### Reaching a set lattice parameter a in ReMoS4 (P-6m2) by changing the pressure

For ReMoS4 (P-6m2), which pressure brings the lattice parameter a to 3.1539 Å, within 0.0020 Å? We calculate it with rev-vdW-DF2, using VASP 6.6.1. The available runs are at 0, 1, 2 and 3 GPa only.

Run one, at 0 GPa: 3.1746 Å. The current value is too high, and pressure usually shortens the lattice parameters. So the next run uses 2 GPa. The result is 3.1402 Å. Drawing a line through the last two points puts the target near 1.2 GPa. We take 1 GPa, the closest option, and get 3.1532 Å. That lands within the tolerance around the target 3.1539 Å, and we stop.